Biaxial strain in the (100) plane as a handle on the volume per atom of SnO2 (rutile)

We look for the biaxial strain in the (100) plane that gives SnO2 (rutile) a volume per atom of 12.19 Å³, within 0.01 Å³, using PBEsol calculations in Quantum ESPRESSO 7.5. You may choose from -0.75, 0, +0.75 and +1.5 %, and no other settings are possible.

At −0.75 %, the first run gives 12.13 Å³. So far the result is too low, and it is known that stretching a crystal usually gives it more volume. The search therefore continues with 0 % and obtains 12.19 Å³. The target of 12.19 Å³ is now met within the tolerance, and the search is complete.